## Target density among crystals of space group Im-3m that contain carbon

The question here is which of the 9 crystals of space group Im-3m that contain carbon comes to a density of 7.0 g/cm³, to within 0.4 g/cm³. Calculations are done one candidate at a time, with PBE in VASP. For reference, the mean atomic mass of every candidate is given below.

| candidate | mean atomic mass (u) |
|---|---|
| IrC3 | 57.06 |
| SiC4 | 15.23 |
| Si3C4 | 18.90 |
| B3C | 11.11 |
| Si4C3 | 21.20 |
| W6C | 159.29 |
| P4C | 27.18 |
| Hf5C3 | 116.06 |
| Bi4C | 169.59 |

The choice was guided by earlier results for crystals of space group Im-3m that contain carbon: where the mean atomic mass is higher, the density is mostly higher as well.

A first calculation for W6C returns 14.3 g/cm³.

To bring the value down, a candidate with a lower mean atomic mass is needed. P4C, whose mean atomic mass is 27.18 u, gives 3.4 g/cm³.

Draw a straight line through the last two results. It reaches the target near a mean atomic mass of 70.81 u. The closest remaining candidate is IrC3 (57.06 u), and it gives 10.6 g/cm³.

The search ended without a match. On the results gathered and the rule that guided the search, the wanted crystal should have a mean atomic mass between 27.18 u and 57.06 u, but none of the untried candidates falls in that range. The closest result was that of IrC3, at 10.6 g/cm³.